## Selecting from crystals that contain caesium by minimum direct gap

Here the question is which of 15 crystals that contain caesium reaches a minimum direct gap of 2.3 eV, within 0.3 eV. The candidates are calculated with G0W0@PBE in VASP 6.6.1, one at a time. The crystal structures were relaxed beforehand with PBE, a different method from the one used for these values.

The following table lists the candidates together with their mean atomic mass, which is already known.

```
candidate         structure  mean atomic mass (u)
CsMgF3     cubic perovskite                  42.8
Cs2Se              P6_3/mmc                 114.9
CsNaF2               P4/mmm                  48.5
CsClO4                F-43m                  38.7
Cs2IBr                 R-3m                 118.2
CsSrF3     cubic perovskite                  55.5
CsCaF3     cubic perovskite                  46.0
Cs2PdCl6              Fm-3m                  65.0
CsGaF4                I-4m2                  46.4
CsBiF6                  R-3                  57.0
Cs2SiF6               Fm-3m                  45.3
CsBr              CsCl type                 106.4
CsPbI3     cubic perovskite                 144.2
Cs3Br2Cl              P-6m2                  99.0
CsCdF3     cubic perovskite                  60.5
```

Earlier results for crystals that contain caesium show that those with a higher mean atomic mass mostly have a smaller minimum direct gap, and this guides the choice of candidates.

The first candidate is Cs2PdCl6, with a minimum direct gap of 3.9 eV.

Too high. Cs3Br2Cl, with a higher mean atomic mass of 99.0 u, comes next. It yields 6.8 eV.

With Cs3Br2Cl, the value moved away from the target rather than towards it. The mean atomic mass alone does not decide the outcome, so the search goes on. Because the result is too high, we choose CsPbI3, whose mean atomic mass of 144.2 u is higher. Its result is 2.3 eV.

Since the result lies within the tolerance of the target, this is the crystal we were searching for.